This report tracks a search for the biaxial strain in the (0001) plane that brings the mean nearest-neighbour distance of Ti4Al2CN (P-3m1) to 2.2910 Å within 0.0009 Å, using PBE in GPAW. The available settings are limited to 0, +0.75, +1.5 and +2.25 %.

The first run, at 0 %, gives 2.2861 Å. It is known that stretching a crystal usually moves its atoms apart. With the value too low, the next setting is +0.75 %, and it gives 2.2914 Å. The result meets the target of 2.2910 Å within tolerance, and the search is complete.